Here we look for a crystal among 10 crystals that contain gallium with a formation energy of -0.656 eV/atom, within 0.100 eV/atom, calculating the formation energy with PBE+U in VASP candidate by candidate.

To guide the choice, the mean atomic mass is known for all candidates:

| candidate | mean atomic mass (u) |
|---|---|
| Gd4Ga12Pt (Im-3m) | 97.69 |
| Gd4Ga12Ir (Im-3m) | 97.52 |
| GdGaB4 (Cmmm) | 45.04 |
| Ga3CoO6 (R3) | 36.41 |
| Cs2Ga2Co2O7 (C2/m) | 48.86 |
| Ga4Ni3O6F6 (I-43m) | 35.00 |
| Li2MnGaF7 (Imma) | 24.68 |
| BaGdGa (Pnma) | 121.43 |
| Ca2VGaO6 (Fm-3m) | 29.68 |
| Eu3Ga4Ni4 (I-43m) | 88.14 |

The choice here is guided by earlier results for crystals that contain gallium, where a higher mean atomic mass has mostly come with a higher formation energy. The first candidate is Ca2VGaO6, and its formation energy comes out as -2.742 eV/atom. That is too low, so the next candidate has a higher mean atomic mass: Gd4Ga12Pt, with 97.69 u. It gives -0.612 eV/atom. This is the crystal that was being looked for, so the search ends here.